We want to find the strain along [001] under uniaxial stress at which the volume per atom of BaGe (Cmcm) comes to 31.73 Å³, to within 0.04 Å³, and use PBEsol calculations in VASP for this purpose. Runs exist for -2, -1, 0, +1 and +2 % and for no other settings, so the question has to be answered on this grid.

A first calculation at 0 % yields 31.93 Å³. As stretching a crystal usually gives it more volume, and the present value is too high, the search moves towards −2 %. With this setting we obtain 31.55 Å³. The linear estimate from the last two runs is about −1.1 %. The nearest available setting is −1 %, and there the value is 31.75 Å³. Since this lies within the tolerance, no further runs are needed. In total the search took three runs.